### On the biaxial strain in its plane required for a given mean nearest-neighbour distance of PbI2 (single layer)

This problem asks for the biaxial strain in its plane that brings the mean nearest-neighbour distance of PbI2 (single layer) to 3.2280 Å, within 0.0009 Å. Each run is a PBEsol calculation in VASP. Calculations can be carried out only at the following settings: -1, 0, +1 and +2 %.

A first run is made at 0 %. It gives 3.2145 Å. The result so far is too low, and since stretching a crystal usually moves its atoms apart, the setting +2 % is the appropriate next step. It gives 3.2274 Å. This lies within the tolerance of the target value, and no further runs are needed.